# Search over pressure for a specified change in volume per atom of SnS2 (CdI2 type)

The aim is to find the pressure that brings the change in volume per atom of SnS2 (CdI2 type) to -7.26 %, within a tolerance of 0.40 %. The calculations are carried out with PBE+D3(BJ) in Quantum ESPRESSO. No settings other than 1.5, 3, 4.5 and 6 GPa could be computed in this series.

Starting at 1.5 GPa, the calculation yielded -4.27 %.

Because the first run was made at the extreme setting and its result was too high, the search can proceed in one direction only. The run at 3 GPa followed and gave -7.23 %.

This result falls within the accepted tolerance around the target of -7.26 %. No further setting was tested.